We wanted to find the biaxial strain in the (001) plane at which CaO (rock salt) had a density of 3.325 g/cm³, give or take 0.007 g/cm³. For that we ran PET-MAD-S 1.6 in UPET. Only the settings 0, +1, +2 and +3 % are admissible for the calculations.

Our first try was at 0 %, which came out at 3.371 g/cm³. Since stretching a crystal usually lowers its density, and our value was too high, we went to +2 % next. It came out at 3.271 g/cm³. Joining the last two results with a straight line pointed to about +0.9 % for the target. The run at +1 %, the nearest available setting, gave 3.321 g/cm³. That was within the tolerance, so we stopped there.